Setting the volume per atom of Pb6Te5O (C2/m) by way of the biaxial strain in the (001) plane

The target for Pb6Te5O (C2/m) is a volume per atom of 33.7 Å³, within 0.1 Å³. The setting to find is the biaxial strain in the (001) plane, and PBE calculations in GPAW 26.7.0 are used for it. The available settings are -2.4, -1.2, 0, +1.2 and +2.4 %, and no others.

Run one is at 0 % and yields 33.1 Å³. The value so far is too low. Since stretching a crystal usually gives it more volume, the next setting to try is +1.2 %. It gives 33.7 Å³. That is within the tolerance, so the search stops here.